### Finding the biaxial strain in the (001) plane that gives BaSe (rock salt) a target static permittivity

We want to find the biaxial strain in the (001) plane at which BaSe (rock salt) has a static permittivity of 14.51, to within 0.06, using PBEsol in VASP 6.6.1. The settings open to us are -0.75, 0, +0.75 and +1.5 %, and no runs are possible in between.

The first run, at 0 %, gives 13.60. That is below the target. To see which way the value moves, we also ran at -0.75 % and obtained 13.37. The last step went the wrong way, so the next run is on the other side, at +0.75 %. It gives 13.97. Drawing a straight line through the last two results puts the target near +2.10 %, so we run at +1.5 %, the closest setting available, and get 14.48. This meets the tolerance, and the search is finished.